Using PySCF 2.15.1 with PBEsol, we search for the pressure at which the minimum direct gap of MgO (rock salt) equals 4.827 eV within 0.050 eV. Calculations can only be run at the following settings: 0, 5, 10 and 20 GPa.

We start at 0 GPa, which gives 4.569 eV. At the extreme setting the value is too low. With no setting further out to try, the search has to continue on the opposite side, and 5 GPa is the next candidate. Its result is 4.850 eV.

That is within the tolerance, so the search finishes after two runs. For exactly 4.827 eV, interpolation between the runs gives about 4.59 GPa.